Selecting from crystals of space group C2/m that contain oxygen by effective hole mass

Calculations with PBEsol in VASP are used to find which of 14 crystals of space group C2/m that contain oxygen has an effective hole mass of 1.509 mₑ. Candidates are taken one by one, and a deviation of up to 0.060 mₑ is accepted.

Earlier calculations give the band gap for each candidate, as listed below.

```
candidate   band gap (eV)
ZrGe3O8               1.9
LaYO3                 3.9
La2LuAlO6             3.8
BaZr2O5               3.1
In2CoAg3O6            0.4
TaGaN2O               1.2
HfGe3O8               2.0
LaAlAu2O4             1.2
Bi4NClO4              0.6
Li2AlGaO4             4.7
LuY5Ta2O14            3.4
LiGaSiO4              3.5
Bi4BrNO4              0.5
TiSiO4                2.6
```

Previous results for crystals of space group C2/m that contain oxygen suggest a link: a larger band gap mostly comes with a larger effective hole mass. The choice of candidates follows this.

For a start, Bi4NClO4 is taken. Its effective hole mass is 0.940 mₑ. That is too low, so the next candidate has a larger band gap: ZrGe3O8, with 1.9 eV. It gives 1.518 mₑ. That matches the target of 1.509 mₑ, so this is the crystal sought. The search stops here.